Biaxial strain in the (001) plane and the volume per atom of MgS (rock salt)

Calculations with MS2 in GPAW are used to find the biaxial strain in the (001) plane at which MgS (rock salt) attains a volume per atom of 17.186 Å³, to within 0.040 Å³. Calculations are available only at the settings -1, 0, +1 and +2 %.

The first run, at +2 %, gives 17.961 Å³.
Physical reasoning fixes the next step. The present value is too high, and stretching a crystal usually gives it more volume, so the search continues with 0 %, giving 17.455 Å³.
A linear estimate from the last two results places the target near -1.1 %. The closest setting available, -1 %, yields 17.207 Å³.
This value lies within the tolerance of the target, so the search stops here.